Finding the share of Ga replaced by Al at which ZnGa4CdO8 (C2/m) has the required band gap

At which share of Ga replaced by Al does the band gap of ZnGa4CdO8 (C2/m) reach 1.181 eV, within 0.080 eV? This is answered with RPBE calculations in GPAW. Structures used here come from an earlier relaxation with PBE. The accessible settings are limited to 0, 25, 50, 75 and 100 %, and no intermediate values can be run.

At 0 %, the first run gives 0.817 eV.

With the first run at the end of the available range and its result too low, all remaining candidates lie on one side. 50 % is tried next and gives 1.706 eV.

Next, a linear estimate through the last two runs gives about 20 %, so the run is made at 25 %, the nearest available. It gives 1.227 eV.

The search is complete, since this value is within the tolerance.